Using LDA in CP2K 2026.2, I looked for the pressure that brings the lattice parameter a of ZnS (zinc blende) to 5.2165 Å, to within 0.0080 Å. Keep in mind that we can run it at 0, 2.5, 5, 7.5 and 10 GPa, and at no other setting.

Starting at 2.5 GPa, the result was 5.2616 Å.

The value so far is too high. Since pressure usually shortens the lattice parameters, the next setting belongs on the side that corrects this, so I tried 5 GPa, which gives 5.2192 Å.

This result is close enough to 5.2165 Å, so no further runs are needed. The search took two runs in total.